Our question is this: which pressure brings the maximum zone-centre phonon frequency without LO shift of TiTaRu2 (Heusler) to 173.2 cm⁻¹, to within 2.0 cm⁻¹? To find out, we run calculations with SevenNet-0 in SevenNet 0.13.0. For this question, the runs are limited to 0, 3, 6 and 12 GPa. Other settings cannot be computed here.

At 0 GPa, the first calculation gives 165.3 cm⁻¹. Here is what we know so far: the first run used the end of the range, and its value is too low. The remaining settings all lie on one side of it. Trying 6 GPa next, we get 182.4 cm⁻¹. The linear estimate from the last two runs is about 2.8 GPa. The closest setting we can use is 3 GPa, which gives 174.2 cm⁻¹. This result is within the tolerance, and we are done after three runs.